## Searching crystals that contain titanium for a target formation energy

The target is a formation energy of −2.15 eV/atom, within 0.10 eV/atom. The candidates are 14 crystals that contain titanium. Each is calculated in turn with PBE in the unnamed code.

From earlier calculations we have the following mean nearest-neighbour distances.

```
candidate,mean nearest-neighbour distance (Å)
TiVW2O8 (Immm),1.9651
ScTiBi2O6 (I4/m),2.1033
ZrHfTiO6 (Imm2),2.1361
TiCoGe (P-62m),2.4682
TiSe2O6 (P2_1/c),1.7458
HfTiFe2H2 (Amm2),1.8697
Ti4Co4Sb3As (P-43m),2.5046
TiTaN (P4/nmm),2.2180
ZrHfTi2Re8 (P3m1),2.7163
La4Ti3O12 (R-3),2.0294
HfTi4V2N7 (R3m),2.1142
Ti2NbN3 (C2/m),2.1317
TiCo (R-3m),2.5171
TiGe (zinc blende),2.5314
```

We limit the rule to crystals that contain titanium. For these, earlier results show that a larger mean nearest-neighbour distance mostly means a higher formation energy. The next candidate is chosen accordingly.

HfTi4V2N7 is calculated first. Its formation energy is −1.46 eV/atom. This is too high. So a crystal with a smaller mean nearest-neighbour distance comes next. That is TiVW2O8, with a mean nearest-neighbour distance of 1.9651 Å. It gives −2.31 eV/atom. A linear estimate asks for a mean nearest-neighbour distance of about 1.9932 Å. Of the remaining crystals, La4Ti3O12 is nearest, with 2.0294 Å. This gives −3.33 eV/atom. La4Ti3O12 did not behave as expected. Its value moved away from the target. The mean nearest-neighbour distance alone does not decide the result. We continue. Since the value was too low, ScTiBi2O6 was calculated next, its mean nearest-neighbour distance of 2.1033 Å being larger. The result was −2.13 eV/atom. This crystal meets the target of −2.15 eV/atom. The search stops here.